The aim is to find, among 15 tantalum-doped crystals, one with a substitution energy of -0.758 eV (tolerance 0.100 eV). Candidates are calculated one by one using r2SCAN+D3(BJ) in VASP. Values of change in volume per atom from earlier calculations are listed for every candidate below.

```
candidate      crystal structure                      defect  change in volume (%)
VS2                     P6_3/mmc  Ta-doped, cell of 24 atoms                 2.110
TiTe2                  CdI2 type  Ta-doped, cell of 27 atoms                 0.293
SnS2                   CdI2 type  Ta-doped, cell of 27 atoms                -0.465
NbReW2S8                    Pmm2  Ta-doped, cell of 24 atoms                 1.408
NbWSe3S                     P3m1  Ta-doped, cell of 24 atoms                 1.236
HfNbSnS6                    P3m1  Ta-doped, cell of 36 atoms                -1.357
MoSeS                      P-6m2  Ta-doped, cell of 24 atoms                 0.507
GeSeS                       P3m1  Ta-doped, cell of 27 atoms                 2.635
ZrHfTeS3                    P3m1  Ta-doped, cell of 24 atoms                -1.942
WMo3Se2S6                     Cm  Ta-doped, cell of 24 atoms                 0.474
TiSnSe2S2                   P3m1  Ta-doped, cell of 24 atoms                -0.123
WMoSeS3                     P3m1  Ta-doped, cell of 24 atoms                 0.498
WMoTe2SeS                     Cm  Ta-doped, cell of 24 atoms                 0.459
Zr2HfTe2Se2S2                 C2  Ta-doped, cell of 27 atoms                -1.897
ZrTe2                  CdI2 type  Ta-doped, cell of 27 atoms                -1.564
```

Earlier results for tantalum-doped crystals show that those with a larger change in volume per atom mostly have a lower substitution energy, and this guided the choice of candidates. A first calculation for Ta-doped ZrTe2 returns 2.242 eV. Too high. Moving to a larger change in volume per atom, the search takes Ta-doped NbWSe3S, at 1.236 %, which returns -0.909 eV. The value is below the target, so Ta-doped MoSeS is chosen for its smaller change in volume per atom of 0.507 %. Its result is -0.901 eV. Too low. Moving to a smaller change in volume per atom, the search takes Ta-doped WMoTe2SeS, at 0.459 %, which returns -0.249 eV. With the result too high, the next choice is Ta-doped WMoSeS3, which has a larger change in volume per atom (0.498 %). The calculation gives -0.771 eV. This crystal is therefore the one sought, and the search ends here.